Among 11 crystals that contain vanadium, we seek an effective hole mass of 1.93 mₑ, allowing a deviation of 0.06 mₑ. Calculations with r2SCAN in VASP 6.6.1 proceed one candidate at a time.

For each candidate, the minimum direct gap is already known from previous calculations. The table collects these values.

```
candidate,minimum direct gap (eV)
Na3VSe4 (I-43m),0.88
Rb2LiVS4 (Fddd),1.86
VAgO3 (R-3),1.68
Nb2VSbO10 (Pm),1.44
NbVO5 (Cc),2.48
VAgO3 (Fd-3m),1.27
VFeBi (half-Heusler),1.20
LuVS4 (I4_1/amd),0.93
VFeP (half-Heusler),1.27
VInO4 (Cmmm),0.91
Ta3VSe10 (Amm2),0.48
```

Within crystals that contain vanadium, a crystal with a larger minimum direct gap mostly also has a larger effective hole mass, according to earlier results. The choice of the next candidate rests on this. The first candidate is NbVO5, and its effective hole mass comes out as 2.60 mₑ. This result is too high, so we turn to a crystal with a smaller minimum direct gap: Rb2LiVS4, whose minimum direct gap is 1.86 eV. It gives 2.00 mₑ. The last two results, joined by a straight line, point to a minimum direct gap of about 1.79 eV. Of the candidates left, VAgO3 (R-3) (1.68 eV) comes closest, and its calculation returns 1.97 mₑ. The crystal therefore satisfies the condition, and the search stops here.